We want to find the biaxial strain in the (001) plane at which the volume per atom of LaAu2Si2 (I4/mmm) reaches 19.339 Å³, within 0.020 Å³. To answer this, we run r2SCAN calculations in VASP. Keep in mind that runs are possible at -1.5, -1, -0.5 and 0 % and at no other settings.

We begin at 0 %, which gives 19.563 Å³.

We know that stretching a crystal usually gives it more volume. With the current value too high, this points to -1 % as the next setting, and the run there gives 19.351 Å³. This is within the tolerance, so the search ends here.